The question is which of 8 films that contain lead has an ionisation energy equal to 4.457 eV to within 0.060 eV. Candidates are calculated one after another with PBEsol, using SIESTA. Structural relaxation was performed separately, with PBE. Table: band gap of each candidate, taken from earlier calculations.

| candidate | crystal structure | film | band gap (eV) |
|---|---|---|---|
| Pb3Se2S(11-20) | P-3m1 | 8.7 Å | 1.22 |
| SrPbS2(001) | – | 12 Å, Pb at the surface | 1.41 |
| CdPb2As2(100) | Cmc2_1 | 6.7 Å | 0.19 |
| PbSeO3(001) | P2_1/m | 19.2 Å | 2.92 |
| SrCa2MgPb2(100) | Pmn2_1 | 5.1 Å | 0.34 |
| MgBe2Pb2S5(100) | C2/m | 19.3 Å | 0.38 |
| Sn2PbS3(10-10) | P-3m1 | 3.6 Å | 0.46 |
| SnPb4Se3S2(11-20) | R-3m | 4.3 Å | 1.44 |

For films that contain lead, earlier results indicate that band gap and ionisation energy mostly rise together: a larger band gap goes with a higher ionisation energy. This relation is used to select candidates.

Starting with Pb3Se2S(11-20), the calculation yields an ionisation energy of 4.674 eV. Above target. Selecting a smaller band gap: Sn2PbS3(10-10), band gap 0.46 eV, result 4.436 eV. The result agrees with the target of 4.457 eV within the tolerance. This crystal is therefore the one sought, found after two runs.